Tuning the density of HfTi4Se10 (P-3m1) by biaxial strain in the (0001) plane

Goal: find the biaxial strain in the (0001) plane that brings the density of HfTi4Se10 (P-3m1) to 5.92 g/cm³ within 0.01 g/cm³, using PBE+D3(BJ) calculations in VASP 6.6.1. Only the following settings can be run: -1.6, -0.8, 0, +0.8 and +1.6 %.

At 0 % the result is 6.05 g/cm³.

The value so far is too high. Since stretching a crystal usually lowers its density, I moved to +0.8 %, which gave 5.98 g/cm³.

The straight line through the last two results meets the target at about +1.49 %. At +1.6 %, the closest setting, the result is 5.91 g/cm³.

The result is within tolerance of the target, so no further runs are needed. Total: three runs.